Which of 13 crystals of space group R3m has a minimum optical phonon frequency of 101.2 cm⁻¹, within 4.0 cm⁻¹? The minimum optical phonon frequency is calculated with PET-OMAD-S in UPET 0.3.1, one candidate at a time. We start from earlier calculations of the bulk modulus. The table gives it for every candidate.

```
candidate   bulk modulus (GPa)
GaIn4SbAs4               52.57
GaB4P2N3                206.42
Al2NiCu                 118.92
Zn4HgTe5                 46.34
MgCd3SeS3                56.61
B5As2P2N                163.18
Ga3Sb2P5                 65.65
HfVMoC2                 222.13
Al7SbAs6                 63.52
Sc3GaInN5               195.89
ZrMoCN                  259.43
Cd5Te4Se                 41.34
AlIn4AsP4                64.49
```

Among crystals of space group R3m, those with a higher bulk modulus mostly have a higher minimum optical phonon frequency. We use this trend to choose the next candidate.

We start with Cd5Te4Se, which gives 21.1 cm⁻¹.

Below target. We move to a higher bulk modulus and calculate Sc3GaInN5, at 195.89 GPa. This gives 85.3 cm⁻¹.

A linear estimate from the last two results points to a bulk modulus of about 234.17 GPa. The closest candidate left is HfVMoC2, with 222.13 GPa. Its result is 99.2 cm⁻¹.

This crystal meets the target. No further candidates are needed.